Target: band gap of Zr3HfO8 (Amm2) at 4.196 eV ± 0.010 eV. Variable: biaxial strain in the (001) plane. Method PBEsol, program SIESTA. Structures relaxed beforehand with PBE. Runs are available only at -3, -2, -1 and 0 %.

First run at 0 % gives 4.043 eV.

Result of the first run is below the target. That run already sat at the limit of the range, so the search can only move one way. -2 % gives 4.195 eV.

This is within the tolerance around the target of 4.196 eV, so the search ends here after two runs.